### Looking through crystals that contain tungsten for a target density of states near the Fermi level

Which of 9 crystals that contain tungsten has a density of states near the Fermi level of 0.78 states/eV per atom, within 0.02 states/eV per atom? We calculate the density of states near the Fermi level with LDA in Quantum ESPRESSO 7.5, one candidate at a time. The crystal structures were relaxed beforehand with PBEsol, a different method from the one used for these calculations.

The table below lists the mean atomic mass of each candidate, which is already known.

| candidate | structure | mean atomic mass (u) |
|---|---|---|
| ScHfW2Mo2 | Imm2 | 130.5 |
| TaWO4 | Cmmm | 71.5 |
| WMo2 | Fmmm | 125.2 |
| VWO5 | I4mm | 45.0 |
| ReW2 | Fmmm | 184.6 |
| NbW3 | P2/m | 161.1 |
| WSiGe | I4mm | 94.9 |
| Re2W | Fmmm | 185.4 |
| WN | zinc blende | 98.9 |

The choice of candidate is guided by earlier results for crystals that contain tungsten, in which a higher mean atomic mass mostly came with a higher density of states near the Fermi level.

We begin with WSiGe. Its density of states near the Fermi level comes out as 0.17 states/eV per atom. That is too low. Moving to a higher mean atomic mass, we take Re2W, whose mean atomic mass is 185.4 u. Its result is 0.91 states/eV per atom. Drawing a straight line through the previous two points, the target should be near a mean atomic mass of 169.5 u. The nearest remaining candidate is NbW3, at 161.1 u, which gives 0.39 states/eV per atom. The linear estimate from the last two results is a mean atomic mass of about 179.3 u. The closest remaining candidate is ReW2, with 184.6 u, and it yields 0.77 states/eV per atom. This result meets the tolerance, so this crystal is the one we wanted.